How the volume per atom of Si2Ge3Sn (P3m1) responds to biaxial strain in the (11-20) plane

We seek the biaxial strain in the (11-20) plane for which the volume per atom of Si2Ge3Sn (P3m1) equals 24.18 Å³ within 0.03 Å³. The calculations are done with GFN1-xTB using tblite. Runs were possible only at the settings -2.4, -1.6, -0.8 and 0 %.

We begin at 0 %. The result is 24.59 Å³. The result so far is too high. It is known that stretching a crystal usually gives it more volume. The next run therefore uses -1.6 %. It gives 24.18 Å³. The tolerance is met, and the search stops after two runs.